Which of 9 crystals of space group I4_1/amd that contain silicon has an elastic constant C12 of 117.2 GPa, within 5.0 GPa? The elastic constant C12 is calculated for one candidate at a time with MACE-MPA-0 in MACE 0.3.16.

Earlier calculations give the formation energy of each candidate. They are listed below.

```
candidate  formation energy (eV/atom)
NbWSi4                          -0.42
HfSiO4                          -3.37
ThSiO4                          -3.54
HfSiS4                          -0.97
CoPtSi4                         -0.45
CoRuSi4                         -0.37
VWSi4                           -0.40
CoPdSi4                         -0.33
WMoSi4                          -0.44
```

Among crystals of space group I4_1/amd that contain silicon, those with a higher formation energy mostly have a higher elastic constant C12. The search uses this as a guide.

The first run is for CoPdSi4. Its elastic constant C12 is 163.3 GPa. The result is above the target. The next candidate should have a lower formation energy. WMoSi4, at -0.44 eV/atom, gives 120.1 GPa. This crystal is the match. The search took two runs.